For SnO2 (rutile), the lattice parameter a should reach 4.752 Å, within 0.003 Å. The pressure needed is found with vdW-DF-cx in SIESTA 5.4.2. Calculations are available only at 0, 1.5, 3 and 6 GPa.

The first run, at 0 GPa, gives 4.819 Å.

So far the result is too high, and pressure usually shortens the lattice parameters. The search therefore continues with 1.5 GPa, giving 4.802 Å.

By a straight line through the last two points the target lies at about 5.9 GPa. The run at 6 GPa, nearest to it, gives 4.752 Å.

That lies close enough to the target of 4.752 Å, and the search stops here.